At what strain along [0001] under uniaxial stress does the uniaxial stress of In3AsPN (P3m1) reach -0.9 GPa, within 0.2 GPa? This is determined by calculations with PBE+D3(BJ) in CP2K 2026.2. Runs can be carried out at the following settings only: -1.5, -0.75, +0.75 and +1.5 %.

The initial run at -1.5 % gives a value of -1.6 GPa. As more stretching needs more tensile stress, and the present result is too low, the setting +0.75 % lies on the appropriate side. Its run gives 0.8 GPa.

Drawing a straight line through the last two results places the target at about -0.84 %. The run is made at -0.75 %, the nearest setting, and gives -0.8 GPa. This is within the tolerance, and the search ends here.

The runs described above are tabulated here in chronological order.

```json
[
  {"strain (%)": -1.5, "uniaxial stress (GPa)": -1.6},
  {"strain (%)": 0.75, "uniaxial stress (GPa)": 0.8},
  {"strain (%)": -0.75, "uniaxial stress (GPa)": -0.8}
]
```